SrTe (rock salt): finding the pressure that gives the wanted volume per atom

To find the pressure at which the volume per atom of SrTe (rock salt) comes to 34.33 Å³, give or take 0.20 Å³, I did a series of r2SCAN runs in GPAW 26.7.0. Runs are possible at 0, 1, 2 and 4 GPa and at no other settings.

First run: 0 GPa, result 37.64 Å³. The result so far is too high. Since pressure lowers the volume per atom, I moved to 1 GPa, which gives 36.65 Å³. A straight line through the last two runs reaches the target at about 3.3 GPa. The nearest setting available is 4 GPa, which gives 34.30 Å³. The target of 34.33 Å³ is met within the tolerance, and the search stops.